The task for GaAs (NiAs type) is to find the pressure that brings its density to 7.154 g/cm³, within 0.040 g/cm³, using PBEsol calculations in Quantum ESPRESSO 7.5. Runs can be done at 0, 4, 8 and 12 GPa only.

The search starts at 0 GPa, which gives 6.347 g/cm³. Result too low at this point. It is known that pressure raises the density. Following that, 4 GPa was tried and gave 6.644 g/cm³. Drawing a straight line through the two latest results puts the target at about 10.9 GPa, so 12 GPa is used as the nearest available setting. Result: 7.131 g/cm³. Close enough to 7.154 g/cm³. Done after three runs.